A series of GFN1-xTB calculations with tblite was used to identify the pressure at which the mean nearest-neighbour distance of Si3N4 (Fd-3m) comes to 1.816 Å, within 0.002 Å. Calculations are available only at the following settings: 0, 4, 8 and 16 GPa.

An initial calculation at 4 GPa yields 1.842 Å.

Because pressure usually brings the atoms closer together, a value that is too high indicates on which side the target lies. The next run was therefore made at 16 GPa and yielded 1.815 Å.

This lies within the tolerance of the target value, and the search therefore stops here.